The question was at which share of F replaced by H the band gap of SrF2 (fluorite) reaches 4.578 eV, within 0.090 eV. It was answered by calculations with PBE+D3(BJ) in CP2K. The answer has to be looked for among 0, 37.5, 50, 87.5 and 100 %, since runs are possible at these settings only.

A first run was made at 37.5 % and gave 4.806 eV. Too high a value was obtained, and one run does not show which way to go. A second run at 50 % gave 4.579 eV. This lies within the tolerance, and the search was stopped after two runs.